Matching a wanted minimum direct gap among sheets that contain zirconium

We look among 10 sheets that contain zirconium for a minimum direct gap of 2.073 eV, within 0.060 eV. The minimum direct gap is computed for a single candidate at a time, using LDA in CP2K 2026.2. For each candidate, the mean nearest-neighbour distance comes from earlier calculations. They are listed here.

```
candidate                     form  mean nearest-neighbour distance (Å)
ZrTiSn2S8                 2 layers                                 2.44
ZrS3                      2 layers                                 2.32
ZrBr2                 single layer                                 2.71
ZrCl2                 single layer                                 2.57
ZrTiSnS6              single layer                                 2.44
ZrNCl                 single layer                                 2.31
Zr3Se2S4                  2 layers                                 2.55
ZrPbS2F2              single layer                                 2.38
ZrI2                  single layer                                 2.90
ZrAsBr     turned 180°, As over As                                 2.65
```

Earlier results give a useful hint, at least for sheets that contain zirconium. The mean nearest-neighbour distances and minimum direct gaps mostly move in opposite directions. So a candidate with a larger mean nearest-neighbour distance likely has a smaller minimum direct gap.

We start with ZrI2. The result is 0.537 eV. That falls short. Next is ZrTiSn2S8, whose mean nearest-neighbour distance is smaller at 2.44 Å. The calculation yields 0.699 eV. The result is below the target. We turn to a crystal with a smaller mean nearest-neighbour distance: ZrS3, at 2.32 Å. Its result is 1.003 eV. Too low. ZrNCl has a smaller mean nearest-neighbour distance, namely 2.31 Å, so it comes next. It gives 2.094 eV. That is close enough to 2.073 eV. The search among the crystals ends here.